## Search among crystals of space group P-62m for a given maximum zone-centre phonon frequency without LO shift

Using SevenNet-l3i5 in SevenNet, candidates from 12 crystals of space group P-62m are calculated in turn to find a maximum zone-centre phonon frequency without LO shift of 395.00 cm⁻¹, within 20.00 cm⁻¹. The candidates, with bulk modulus as known from earlier calculations:

| candidate | bulk modulus (GPa) |
|---|---|
| ZrCoP | 177 |
| MnCoP | 128 |
| Mg6Si2B | 61 |
| CoPdGe | 165 |
| KNa2Te3 | 20 |
| Ta5VN6 | 317 |
| Mg4AsBr5 | 31 |
| Ta4V2C3N3 | 268 |
| Mg4AsCl5 | 37 |
| Zr6NiGe2 | 123 |
| Mg4AsI5 | 24 |
| PdIrGe | 179 |

In crystals of space group P-62m, bulk modulus is a useful guide, since earlier results mostly pair a higher bulk modulus with a higher maximum zone-centre phonon frequency without LO shift.

Starting with Mg4AsCl5: 325.37 cm⁻¹.

To raise the result, the next crystal has a higher bulk modulus: Mg6Si2B, at 61 GPa. Its calculation gives 388.60 cm⁻¹.

The search ends here, with this crystal as the answer.